Searching among crystals of space group P3m1 for a set value of minimum direct gap

We look for a crystal among 8 crystals of space group P3m1 whose minimum direct gap is 0.5 eV, to within 0.1 eV. Each candidate is calculated in turn, using PW91 in GPAW. The atomic positions and cell shapes were taken from a prior PBEsol relaxation.

For every candidate, the mean atomic mass is known in advance. It is listed below.

\begin{tabular}{lr}
\hline
candidate & mean atomic mass (u) \\
\hline
CaZnCd2O4 & 49 \\
Zr2SiGeO8 & 34 \\
HgPb2Te2Se & 158 \\
AlGa7P8 & 48 \\
AlGa7As8 & 70 \\
AlGa7N8 & 39 \\
In3AsP2 & 80 \\
AlInP2 & 51 \\
\hline
\end{tabular}

The choice of candidates follows a trend seen in earlier results for crystals of space group P3m1. In these, a higher mean atomic mass usually comes with a smaller minimum direct gap.

1. Candidate one is AlGa7P8. Its calculated minimum direct gap is 1.5 eV.
2. The target is lower than this result. A candidate with a higher mean atomic mass is therefore chosen. In3AsP2, at 80 u, gives 0.2 eV.
3. The target is estimated at a mean atomic mass of about 73 u by a straight line through the last two points, and AlGa7As8, with 70 u, is the closest remaining choice. It gives 0.6 eV.

The tolerance is met by this crystal. The search took three runs in total.